Problem: which of 9 crystals of four elements has an elastic constant C33 of 102 GPa, within 10 GPa? I calculate the elastic constant C33 with SevenNet-0+D3(BJ) in SevenNet 0.13.0, one candidate at a time.

I start from the mean nearest-neighbour distances found in earlier calculations, listed here for each candidate.

| candidate | mean nearest-neighbour distance (Å) |
|---|---|
| InSbTe2S (R3m) | 2.8584 |
| Zn5Hg2Te6S (R3m) | 2.6135 |
| ScGa6InN8 (R-3m) | 2.1415 |
| SrTaNO2 (P4mm) | 2.1209 |
| Zn5Te2Se2S (R3m) | 2.4669 |
| Ga4Te2SeS (P3m1) | 2.4799 |
| GaIn3Se3S (P3m1) | 2.5826 |
| Sc2GaInO6 (P-6m2) | 2.0436 |
| AlInCu2O4 (P-3m1) | 1.9080 |

I choose using a trend from earlier results for crystals of four elements: where the mean nearest-neighbour distance is larger, the elastic constant C33 is mostly lower.

I begin with InSbTe2S and get an elastic constant C33 of 55 GPa.

The result is below the target. Next I try Zn5Hg2Te6S, whose mean nearest-neighbour distance is smaller (2.6135 Å), and obtain 79 GPa.

A linear estimate from the last two results gives a mean nearest-neighbour distance of about 2.3788 Å. The closest remaining candidate is Zn5Te2Se2S (2.4669 Å), which yields 98 GPa.

The result is within the tolerance, so this is the crystal I wanted.